Finding a match in density among crystals of space group I4mm that contain carbon

The question is which of 10 crystals of space group I4mm that contain carbon has a density of 12.0 g/cm³, within 0.2 g/cm³. I calculated the density with LDA in VASP, one candidate at a time.

These are the candidates, along with their mean atomic mass, which is already known:

| candidate | mean atomic mass (u) |
|---|---|
| Ta2NbW5C2N6 | 93 |
| HfTaNbC3 | 81 |
| HfTi2C2N | 52 |
| TaNbVC3 | 60 |
| Ta2Nb5WC2N6 | 70 |
| TaNbCrC3 | 60 |
| Ti2NbC2N | 38 |
| TiTaNbC3 | 60 |
| TaNbMoC3 | 68 |
| Ti2VC2N | 31 |

For crystals of space group I4mm that contain carbon, earlier results suggest that those with a higher mean atomic mass mostly have a higher density too. That helps narrow down which candidate to try.

1. The first calculation is for TaNbMoC3. It gives 10.6 g/cm³.
2. Since the result is below the target, I picked a crystal with a higher mean atomic mass, HfTaNbC3 with 81 u, and got 12.1 g/cm³.

HfTaNbC3 comes out at 12.1 g/cm³, which is close enough to 12.0 g/cm³. The search took two runs.